Mean nearest-neighbour distance of LaNdH6 (R-3m) as a function of strain along [11-20] under uniaxial stress

PET-OMat-S calculations in UPET locate the strain along [11-20] under uniaxial stress that gives LaNdH6 (R-3m) a mean nearest-neighbour distance of 2.3511 Å, within 0.0007 Å. We can run calculations only at -3, -2, -1 and 0 %.

At -3 %, the first run yields 2.3422 Å. The current result is too low, and stretching a crystal usually moves its atoms apart. The search therefore tries -1 % next and obtains 2.3515 Å. The result lies within the tolerance, which ends the search after two runs.